Calculations with PET-OMAD-S, carried out in UPET 0.3.1 for one candidate after another, are used to find which of 12 crystals of space group P1 that contain phosphorus has a longitudinal speed of sound of 5.18 km/s within 0.03 km/s.

For every candidate the volume per atom is already known from earlier calculations. The table below collects these values.

| candidate | volume per atom (Å³) |
|---|---|
| Si5Ge7P16 | 19.98 |
| AlGaIn8As4P6 | 25.35 |
| Al3GaIn8P12 | 23.59 |
| Cd2SiGeAsP3 | 22.16 |
| Ga7Sb3As2P2 | 24.11 |
| AlGa10SbP12 | 20.74 |
| Al3Ga2InAs4P2 | 22.78 |
| Al3Ga2InAs3P3 | 22.35 |
| Cd2SiGeAs3P | 23.59 |
| AlGa2In3AsP5 | 23.10 |
| Ga7Sb3As3P | 24.56 |
| GaIn5As2P4 | 25.33 |

For crystals of space group P1 that contain phosphorus, earlier results link a larger volume per atom to a lower longitudinal speed of sound in most cases. The choice of the next candidate follows this rule.

The search starts with Ga7Sb3As2P2. Its longitudinal speed of sound is 4.52 km/s. Being too low, the value points to a smaller volume per atom. Accordingly, AlGa10SbP12 (20.74 Å³) is calculated next, giving 5.19 km/s. Since this falls within the tolerance, the search is complete and this crystal is the answer.